### Identifying a crystal with a set band gap among crystals of space group R3m

Which of 8 crystals of space group R3m has a band gap of 0.5 eV, within 0.1 eV? We calculate band gap for one candidate at a time, at the LDA level with CP2K. Before the present calculations, each structure was relaxed with PBE.

The mean atomic mass of each candidate is already known and listed below.

| candidate | mean atomic mass (u) |
|---|---|
| Fe3PO7 | 28.2 |
| Al3Ga2As5 | 59.5 |
| Ga2In2As3P | 78.1 |
| Ga3InN4 | 47.5 |
| SiC4 | 15.2 |
| InBP2 | 46.9 |
| SnC4 | 33.4 |
| GeC4 | 24.1 |

Among crystals of space group R3m, a higher mean atomic mass has mostly gone with a smaller band gap in earlier results. The choice of candidates follows this trend.

First in line is Ga2In2As3P, with a band gap of 0.0 eV. Since the value is too low, Ga3InN4 is tried next, having a lower mean atomic mass of 47.5 u. It yields 0.5 eV. The target is met by Ga3InN4, with 0.5 eV, after two runs.